For YSc4N5 (I4/mmm), the strain along [001] under uniaxial stress is sought at which a uniaxial stress of 1.54 GPa is obtained, with a tolerance of 0.30 GPa. All runs were carried out with PBE in SIESTA. Only the settings -1, -0.5, +0.5 and +1 % could be sampled in the runs.

The search is started at +1 %, which yields 2.99 GPa. Because more stretching needs more tensile stress, and the current value is too high, the search was moved to −0.5 %. There, −1.71 GPa was obtained.

A straight line through the last two results reaches the target at about +0.54 %. The nearest available setting, +0.5 %, gives 1.54 GPa. The result therefore agrees with the target of 1.54 GPa within the tolerance, so no further runs were made. In total, three runs were required.